We want to find the share of Ca replaced by Sr at which Ca3SbN (Pm-3m) attains a mean nearest-neighbour distance of 2.6081 Å, to within 0.0090 Å. This is done with a series of calculations using PBEsol in VASP. A run is possible at each of 0, 33.3, 66.7 and 100 %, and these are the only settings we can use.

The search opens with a run at 66.7 %, and the result is 2.7028 Å.
Because the value exceeds the target and one point alone does not reveal the trend, we add a run at 0 %, which yields 2.6047 Å.
Since this is within the tolerance, no further runs are needed, and the search ends after two runs.
An interpolation between the runs places the setting for exactly 2.6081 Å at about 2.3 %.